**Finding the right biaxial strain in the (0001) plane for a chosen band gap in TiSiC2 (P3m1)**

We want the biaxial strain in the (0001) plane at which TiSiC2 (P3m1) has a band gap of 1.04 eV, to within 0.01 eV, and we find it with PBE calculations in VASP. Only -2, -1, 0, +1 and +2 % are available as settings for the runs.

To begin with, a run at 0 % gives 1.09 eV.
The value is above the target, and it is not yet clear which way the setting should change. At +1 % the result is 1.11 eV.
A linear estimate from the last two runs points to about -2.5 %. The nearest setting we can use is -2 %, and it gives 0.89 eV.
The target lies between the results at -2 % and 0 %, so the next run is at -1 %, in between. It gives 1.04 eV.
This is close enough to the target of 1.04 eV, and the search stops.